Using VASP 6.6.1 with PBE, we calculate the density of 12 crystals that contain sulfur, one at a time, until one reaches 4.238 g/cm³ within 0.200 g/cm³. We list the known mean atomic mass for each candidate here.

```
candidate          mean atomic mass (u)
BiS (NiAs type)                     121
Mg4SiS2 (I4/mmm)                     27
MgZn2TeS2 (P-4m2)                    58
EuS2 (fluorite)                      72
Mg3S2 (Pmmm)                         27
CdS2 (C2/c)                          59
NbIn2S3 (P6/mmm)                     70
TiAsS3 (C2/m)                        44
ZnS (P3m1)                           49
HgS (CsCl type)                     116
BeCd2S3 (Imm2)                       55
Tb4S (I4/mmm)                       134
```

For crystals that contain sulfur, earlier results suggest that the density is mostly higher where the mean atomic mass is higher, and the search follows this trend.

1. Our first calculation, for BiS, yields 7.366 g/cm³.
2. The value is above the target. The next candidate should have a lower mean atomic mass. NbIn2S3 has 70 u, and it gives 4.759 g/cm³.
3. Fitting a straight line to the last two results gives a mean atomic mass near 60 u. Running CdS2, at 59 u, yields 4.133 g/cm³.

This crystal fits the search, and no further candidates need to be checked.